The search covers 12 crystals that contain hydrogen, looking for a heat capacity at 300 K of 11.43 J/(K·mol of atoms) with a tolerance of 0.50 J/(K·mol of atoms). Each candidate is calculated separately with PBEsol in VASP 6.6.1. The following table collects the volume per atom of each candidate from earlier calculations.

```
candidate      structure  volume per atom (Å³)
Sr4H4BrCl3          I4mm                19.393
TiNb3H8            Pm-3m                 7.497
Ca3Ga3GeSn2H3         R3                18.719
Na4HF3             Pm-3m                12.636
BaAlSiH             P3m1                20.500
CaGaSnH             P3m1                19.569
NaHF2               R-3m                11.916
K2HCl             P4/mmm                27.790
Mg2H3F              Imma                10.307
BaAlGeH             P3m1                20.650
Na2HF             P4/mmm                12.934
Cs2HF             P4/mmm                27.859
```

The choice is guided by earlier results for crystals that contain hydrogen: in these, a larger volume per atom mostly comes with a higher heat capacity at 300 K.

1. Calculation starts with BaAlGeH, whose heat capacity at 300 K comes out at 19.14 J/(K·mol of atoms).
2. This is too high, so a crystal with a smaller volume per atom is next: Mg2H3F, with 10.307 Å³. It gives 13.99 J/(K·mol of atoms).
3. The value is too high, which points to a smaller volume per atom. The next candidate, TiNb3H8 at 7.497 Å³, gives 9.47 J/(K·mol of atoms).

After three runs, the search stops short of its aim. The accumulated results and the guiding rule place the volume per atom of the wanted crystal between 7.497 Å³ and 10.307 Å³. None of the remaining candidates lies in that interval, and the nearest value obtained was 9.47 J/(K·mol of atoms), for TiNb3H8.